Which of 10 crystals that contain phosphorus has a band gap of 2.87 eV, within 0.05 eV? The band gap is calculated for one candidate at a time with PBE0@PBE in GPAW. The structures were not relaxed with the method used here. They were relaxed with PBEsol first. Known beforehand is the mean atomic mass of every candidate:

| candidate | structure | mean atomic mass (u) |
|---|---|---|
| AlGa2P3 | I-4m2 | 43.23 |
| Al3AsP2 | Imm2 | 36.30 |
| Ga3AsP2O12 | C2 | 29.89 |
| TaPSe2O2 | Pm | 66.98 |
| AlGaIn4As4P2 | P1 | 76.47 |
| GaAlP2 | F-43m | 39.66 |
| Cd2P3Cl | C2/c | 58.87 |
| AlInAsP | Pmn2_1 | 61.92 |
| Ga5As3P2 | Cm | 63.53 |
| In3AsP2 | Cc | 80.22 |

The candidates are crystals that contain phosphorus. In earlier results for such crystals, a higher mean atomic mass mostly went with a smaller band gap. This rule guides the search.

1. The first calculation, for Cd2P3Cl, gives 2.59 eV.
2. The value is too low. So the next pick is AlGa2P3, whose mean atomic mass is lower, at 43.23 u. It gives 2.87 eV.

This crystal matches the target. The search ends after two runs.